At which pressure does the density of SiGe2Pb (P3m1) reach 6.17 g/cm³, within 0.03 g/cm³? Calculations with PBEsol in CP2K answer this. Runs are possible only at 0, 1.5, 3, 4.5 and 6 GPa.

First run: 4.5 GPa, giving 6.31 g/cm³. The value so far is too high. Since pressure raises the density, the next run moves to 3 GPa, which gives 6.17 g/cm³. This falls within the tolerance, so the search for 6.17 g/cm³ ends with two runs.